Which of the crystals that contain vanadium has the required density?

Which of 9 crystals that contain vanadium has a density of 3.584 g/cm³, to within 0.200 g/cm³? The density is calculated with PET-OMat-S in UPET, one candidate at a time.

The mean atomic mass of each candidate is already known and is given in the table below.

| candidate | structure | mean atomic mass (u) |
|---|---|---|
| V3O2F4 | Pmn2_1 | 29.0 |
| TiNb2VO8 | Pmmm | 34.4 |
| Ca2TiVO6 | P4/mmm | 27.5 |
| MgV2SnO8 | Amm2 | 31.1 |
| VRh2Sn | Heusler | 93.9 |
| NbVO4 | Imm2 | 34.6 |
| VGe2 | P6_222 | 65.4 |
| CaV2O6 | C2/m | 26.4 |
| TaV2CrC4 | C2/m | 47.9 |

We are guided by earlier results for crystals that contain vanadium: within this group, a higher mean atomic mass mostly goes with a higher density.

Take MgV2SnO8 first. Its calculated density is 4.088 g/cm³. Since the value is too high, we choose CaV2O6, with a lower mean atomic mass of 26.4 u, and obtain 2.765 g/cm³. The straight line through the last pair of results reaches the target at a mean atomic mass of about 29.3 u. We therefore take V3O2F4, whose mean atomic mass is 29.0 u, and find 3.972 g/cm³. That is too high, so we turn to a crystal with a lower mean atomic mass: Ca2TiVO6, whose mean atomic mass is 27.5 u. It gives 3.942 g/cm³. Taking the results so far together with the rule that has guided the search, the crystal we are looking for should have a mean atomic mass between 26.4 u and 27.5 u. None of the candidates not yet tried falls within that range, so the search ends here. The closest result was that of Ca2TiVO6, at 3.942 g/cm³.